**Finding the share of Sb replaced by As that gives GaIn4Sb5 (Imm2) the density we want**

We want the share of Sb replaced by As at which the density of GaIn4Sb5 (Imm2) reaches 5.58 g/cm³, within 0.01 g/cm³, and we find it with PBEsol calculations in VASP 6.6.1. Here the calculations cover 0, 40, 60, 80 and 100 % and no other settings.

At 40 %, our first calculation gives 5.64 g/cm³. That lands above the target. To see which way to go, we run a second time at 60 % and get 5.62 g/cm³. Good direction, too short a step. We go further, to 100 %, and get 5.54 g/cm³. Fitting a straight line to the last two results, we land at roughly 80 %. The closest setting is 80 %, and there we get 5.58 g/cm³. Close enough: the result sits within the tolerance, so the search ends here.